The search covers 12 crystals of three elements. Target: an effective electron mass of 0.270 mₑ, within 0.030 mₑ. Each candidate is calculated in turn, with PBEsol in VASP.

Known values of the minimum direct gap, from earlier calculations, are as follows:

\begin{tabular}{lrr}
\hline
candidate & structure & minimum direct gap (eV) \\
\hline
TiSi4C5 & P3m1 & 1.535 \\
LaSbO4 & Pbcn & 3.077 \\
ZrSn3O8 & P2 & 2.395 \\
Zr3SnO8 & Amm2 & 3.103 \\
GaPO4 & Pnma & 3.833 \\
CaMg2Bi2 & P-3m1 & 0.509 \\
B6P5N & Cm & 1.639 \\
ZrSiO4 & Fmmm & 4.255 \\
YGa2N3 & C2/c & 1.700 \\
Mg2CdO3 & C2/m & 2.289 \\
Na4GeO4 & P-1 & 2.969 \\
Zr4HfO10 & R-3m & 3.717 \\
\hline
\end{tabular}

Earlier results cover crystals of three elements. In these, the effective electron mass is mostly larger where the minimum direct gap is larger. The search uses this as a guide. Candidate one is Zr4HfO10. Result: 0.807 mₑ. Too high. YGa2N3, with a smaller minimum direct gap of 1.700 eV, comes next. It yields 0.176 mₑ. Linear estimate for the minimum direct gap: about 2.000 eV. Nearest remaining candidate: Mg2CdO3, at 2.289 eV. Result: 0.260 mₑ. This crystal fits the requirement. No further candidates are needed.